Finding a crystal with a specified minimum direct gap among crystals that contain silicon

We ask which of 12 crystals that contain silicon has a minimum direct gap of 8.1 eV, within 0.3 eV. We compute the minimum direct gap for one candidate at a time with G0W0@PBE in VASP. The crystal structures were relaxed beforehand with PBEsol. Each candidate is listed with its known mean atomic mass.

```
candidate,structure,mean atomic mass (u)
SiO2,P4_2/mnm,20
SiC3,P-4m2,16
HfSiC2,P6_3mc,58
TiSi2C3,P6_3mc,23
MgSiO3,R3c,20
SiSnC2,P-4m2,43
SiGe3O8,Immm,31
SiO2,Fd-3m,20
Si3Sn,R3m,51
Si3GeSn2,I-4m2,66
SiGeSn2O8,P2/m,39
HfSiGePbO8,P2,51
```

Previous results on crystals that contain silicon indicate that the minimum direct gap is mostly smaller where the mean atomic mass is higher. The search relies on this trend.

Our first candidate, TiSi2C3, yields 1.8 eV. The result is too low. We therefore pick a crystal with a lower mean atomic mass: SiO2 (P4_2/mnm), at 20 u. It gives 8.2 eV. With this result inside the tolerance, the search identifies this crystal and stops.